Finding the pressure that gives Si3Sn (P3m1) a chosen mean nearest-neighbour distance

For Si3Sn (P3m1) I look for the pressure at which the mean nearest-neighbour distance comes to 2.38 Å, within 0.01 Å, using PBEsol calculations in VASP 6.6.1. The runs I have available cover 0, 1.5, 3 and 6 GPa and nothing in between.

The first run, at 0 GPa, gives 2.43 Å. The value so far is too high. Since pressure usually brings the atoms closer together, I move to 3 GPa, which gives 2.40 Å.

Drawing a straight line through the last two results, I expect the target near 5.0 GPa. I take the closest available setting, 6 GPa, and get 2.38 Å. This is close enough to the target of 2.38 Å, and the search ends after three runs.

All the runs I went through are set out below in the order in which they were done.

| pressure (GPa) | mean nearest-neighbour distance (Å) |
|---|---|
| 0 | 2.43 |
| 3 | 2.40 |
| 6 | 2.38 |